### Finding a crystal with a given effective hole mass among crystals of three elements

Which of 12 crystals of three elements has an effective hole mass of 0.195 mₑ, within 0.030 mₑ? We calculate the effective hole mass with PBE+D3 in CP2K, one candidate at a time. The minimum direct gap of each candidate is known from earlier calculations and is listed in the table below.

| candidate | minimum direct gap (eV) |
|---|---|
| ZnSn3O4 (Pmm2) | 1.80 |
| Al6AsP5 (P3m1) | 2.33 |
| AlBAs2 (R3m) | 0.52 |
| SnPbO2 (P4mm) | 1.87 |
| Al4SbAs3 (P3m1) | 0.57 |
| CdZnS2 (P-4m2) | 1.40 |
| Al3GaSb4 (I-42m) | 0.93 |
| Zn2CdSe3 (P3m1) | 0.74 |
| LiCuS (P6_3/mmc) | 0.93 |
| HgPbS2 (R3m) | 1.06 |
| GeSn3S8 (P2/m) | 1.00 |
| ZnCd4Te5 (Imm2) | 0.68 |

For crystals of three elements, earlier results suggest that the effective hole mass is mostly larger where the minimum direct gap is larger. We use this as a guide.

Al4SbAs3 is the first candidate. Its result is 0.262 mₑ. The result lies above the target, so we pick AlBAs2, whose minimum direct gap of 0.52 eV is smaller. Its result is 0.215 mₑ. This matches the target of 0.195 mₑ within the tolerance, so this crystal is the one we were looking for, found after two runs.